Identifying, among sheets that contain tellurium, a crystal with a specified electron affinity

The aim here is to identify, among 13 sheets that contain tellurium, a crystal whose electron affinity equals 4.365 eV within 0.070 eV. Candidates are calculated one after another with PBE in Quantum ESPRESSO. For each candidate, the band gap has been determined in earlier calculations. These values are collected below.

| candidate | band gap (eV) |
|---|---|
| Ge2TeSe | 0.968 |
| CuTe2Cl | 0.849 |
| TeO2 | 2.599 |
| La2MnTe2Se2 | 0.899 |
| Pt2SnTe6 | 0.363 |
| Ge2TeS | 0.995 |
| CrMoSn2Te6 | 0.243 |
| BiSb5Te3Se6 | 0.793 |
| Zr3TeS5 | 0.821 |
| GaSbTe3 | 0.148 |
| PbSb2Te4 | 0.756 |
| Zr2Hf2TeSe3S4 | 0.352 |
| MnBiSbTe4 | 0.569 |

For sheets that contain tellurium, earlier results suggest that a larger band gap usually accompanies a smaller electron affinity, and the candidates are chosen with this in mind.

The search begins with Ge2TeS, whose electron affinity is calculated to be 3.322 eV. This result is too low, so a crystal with a smaller band gap is taken next: GaSbTe3, with a band gap of 0.148 eV. It gives 4.647 eV. The last two results, joined by a straight line, point to a band gap of about 0.328 eV. This is best matched among the remaining candidates by Zr2Hf2TeSe3S4 (0.352 eV), for which the value is 5.169 eV. For Zr2Hf2TeSe3S4, the value departs from the target rather than approaching it. This shows that the band gap is not all that matters, and further candidates are considered. Being too high, this value points to a crystal with a larger band gap. Ge2TeSe, with 0.968 eV, is calculated next and gives 3.378 eV. A straight line through the preceding two results meets the target at a band gap of approximately 0.629 eV. The candidate closest to this is MnBiSbTe4, with 0.569 eV, and it yields 4.024 eV. A linear estimate from the last two results suggests a band gap of roughly 0.358 eV. Among the candidates left, Pt2SnTe6 (0.363 eV) is nearest, and its calculation yields 4.345 eV. This identifies the crystal sought, and the search concludes after six runs.